Calculations with WC in FLEUR were used to find, among 13 crystals that contain tellurium, one whose minimum direct gap is 1.45 eV, within 0.05 eV. One candidate was calculated at a time. Before these calculations, the structures were relaxed with PBEsol.

The candidates are listed below together with their mean atomic mass, known from before.

| candidate | structure | mean atomic mass (u) |
|---|---|---|
| BaTe3 | P-42_1m | 130.0 |
| CdPb3Te4 | R-3m | 155.6 |
| MgCdHgTe3 | P3m1 | 120.0 |
| ZnCdTe2 | P-4m2 | 108.2 |
| MgTe | zinc blende | 76.0 |
| Cd3TeSe2 | Cmc2_1 | 103.8 |
| ZnBeTeSe | R3m | 70.2 |
| Mg3Te2S | P-3m1 | 60.0 |
| Mg2TeS | P3m1 | 52.1 |
| MgHgTeSe | R3m | 107.9 |
| YCuTe2 | P3m1 | 101.9 |
| MgBeCd2Te4 | P3m1 | 96.1 |
| CdPbTeS | R3m | 119.8 |

The candidates were chosen with the help of earlier results for crystals that contain tellurium, in which a higher mean atomic mass mostly goes together with a smaller minimum direct gap. First, MgCdHgTe3 was calculated, with a result of 0.27 eV. Too low, so the search moved to a lower mean atomic mass, choosing Mg3Te2S at 60.0 u. It gave 1.19 eV. Too low a result was obtained, and the next candidate, Mg2TeS, was picked for its lower mean atomic mass of 52.1 u. Its result is 1.45 eV. This lies within the tolerance, and the search was stopped after three runs, with this crystal as the result.